For Sn3PbSe2S2 (single layer), the question is which biaxial strain in its plane yields a film height of 2.76 Å within 0.01 Å. Calculations with PBEsol, carried out in GPAW, provide the answer. Calculations are available only at the following settings: 0, +1.5, +3 and +4.5 %.

We begin at 0 %, where the calculation yields 2.90 Å. A value that is too high at the very end of the range leaves only one direction open. The search accordingly moves to +3 %, where the result is 2.79 Å.

The last two runs, joined by a straight line, point to roughly +3.8 %. At +4.5 %, the closest setting available, the value is 2.76 Å. With the result now inside the tolerance, the search ends. It required three runs in all.